**Search over biaxial strain in the (001) plane for a target mean nearest-neighbour distance of TiVO4 (I4_1md)**

The mean nearest-neighbour distance of TiVO4 (I4_1md) was to be brought to 1.9291 Å, within 0.0010 Å, by choice of the biaxial strain in the (001) plane. The runs used MACE-MPA-0 in MACE. No runs were possible between or beyond the listed settings, which were 0, +0.75, +1.5 and +2.25 %.

The first run, at +1.5 %, gave 1.9166 Å. The value was too low. With only one run, the direction was unknown, so a second run followed at +0.75 %, giving 1.9289 Å. The result fell within the tolerance, and no further runs were needed.